For AlN (wurtzite), the lattice parameter c depends on the share of N replaced by P. This search finds the share of N replaced by P that gives a lattice parameter c of 5.193 Å, within 0.070 Å. The calculations are done with PBE in ABINIT. The available settings are limited to 0, 16.7, 66.7, 83.3 and 100 %.

The search starts at 100 %. The result is 6.381 Å. An extreme setting was used first. Its result is too high. This leaves the settings on one side only. The workflow selects 66.7 % from them and obtains 5.848 Å.

The last two results define a straight line. This line meets the target at about 26 %. The next run uses the nearest setting, 16.7 %, and gives 5.205 Å. The result is close enough to the target. The search finishes after three runs.